### The uniaxial stress of ZnCdTe2 (P3m1) as a function of the strain along [11-20] under uniaxial stress

This search aims to find the strain along [11-20] under uniaxial stress at which ZnCdTe2 (P3m1) attains a uniaxial stress of 0.3 GPa, to within 0.1 GPa, using PET-MAD-S 1.6 calculations in UPET. Because the runs could be performed only at -1.5, -0.75, +0.75 and +1.5 %, the search for the wanted value is restricted to these settings.

The first run, at -0.75 %, gives -0.3 GPa. The value so far was too low. Because more stretching needs more tensile stress, the next run used +1.5 %, which gave 0.6 GPa. A linear estimate from the last two runs points to about +0.75 %, so we run at +0.75 %, the closest available setting, and obtain 0.3 GPa. That is close enough to the target of 0.3 GPa, and the search is complete after three runs.